### Finding the strain along [001] under uniaxial stress that gives Sb2Se3 (Pnma) a target volume per atom

This entry searches for the strain along [001] under uniaxial stress at which Sb2Se3 (Pnma) has a volume per atom of 28.78 Å³, within 0.02 Å³. All runs use rVV10 in the unnamed code. Runs are available only at -2, -1, 0, +1 and +2 %.

First run: 0 %, giving 28.85 Å³. The value so far is too high. Since stretching a crystal usually gives it more volume, the next setting is −1 %. It gives 28.77 Å³. This is within the tolerance. The search ends.